# Biaxial strain in the (001) plane required for a given band gap of Zr3HfO8 (P-4m2)

Question: at which biaxial strain in the (001) plane does the band gap of Zr3HfO8 (P-4m2) reach 4.214 eV, within 0.005 eV? Calculations with PBE in FLEUR are used to answer it. All calculations start from structures relaxed earlier with PBEsol. Runs are possible only at the following settings: -2.4, -1.6, -0.8 and 0 %.

Starting point: 0 %, with a result of 4.148 eV. Because the starting setting lies at the edge of the range and its result is too low, the remaining settings all lie on one side. Of these, -0.8 % is run next and yields 4.182 eV.

Fitting a straight line to the last two results puts the target near -1.55 %. The run is made at -1.6 %, the nearest available setting, and gives 4.216 eV. The value is within the tolerance. The search ends.